## Identification of a crystal with a specified estimated Vickers hardness among crystals of space group Pmm2

Among 11 crystals of space group Pmm2, the one with an estimated Vickers hardness of 3.21 GPa, within 0.09 GPa, is sought. The estimated Vickers hardness is calculated with PET-OMat-S in UPET 0.3.1 for one candidate at a time. Earlier calculations provide the formation energy for each candidate. These values are collected below.

```
candidate      formation energy (eV/atom)
Si5Sn3                             0.1549
In6Sb5P                           -0.1153
Ga3InSbP3                         -0.2581
In8Sb3As5                         -0.1734
Al4SbAs3                          -0.3792
InBAsP                             0.1258
Al2SbAs                           -0.2882
In4SbAsP2                         -0.1737
In4Sb2PN                           0.0779
AlGaIn2Sb2As2                     -0.1876
Al3In3Sb2AsP3                     -0.2705
```

Earlier results for crystals of space group Pmm2 show that those with a higher formation energy mostly have a lower estimated Vickers hardness. This is used to guide the choice of candidates.

The first candidate is Al4SbAs3, for which an estimated Vickers hardness of 5.51 GPa is obtained. This result is above the target, so a crystal with a higher formation energy is taken next: In4Sb2PN, whose formation energy is 0.0779 eV/atom. It gives 2.94 GPa. This result is below the target, so a crystal with a lower formation energy is taken next: In6Sb5P, whose formation energy is -0.1153 eV/atom. It gives 3.00 GPa. The last result falls short of the target. A candidate with a lower formation energy is therefore calculated: In8Sb3As5 (-0.1734 eV/atom), which yields 3.23 GPa. This is within the tolerance around the target of 3.21 GPa, so this crystal is the one sought. The search is ended after four runs.